There are 10 crystals of space group P-6m2 that contain nitrogen to choose from. We want one with a density of 12.2 g/cm³, give or take 0.2 g/cm³. We calculate one candidate at a time with SevenNet-0 in SevenNet.

The table below gives the known mean atomic mass of every candidate.

```
candidate  mean atomic mass (u)
ZrNbN2                       53
HfTiN2                       64
Sc2AgGeN4                    41
TiNbN2                       42
TiW2N3                       76
W2MoN3                       84
VCr2N3                       33
VWN2                         66
HfNbN2                       75
WMo3N4                       66
```

I used a trend from earlier results for crystals of space group P-6m2 that contain nitrogen. In these, a higher mean atomic mass mostly comes with a higher density. Our first candidate is W2MoN3, with a calculated density of 13.5 g/cm³. Since the result is too high, we look for a lower mean atomic mass. TiW2N3 has 76 u. Its result is 12.3 g/cm³. That matches the target of 12.2 g/cm³ within the tolerance. The search ends with this crystal.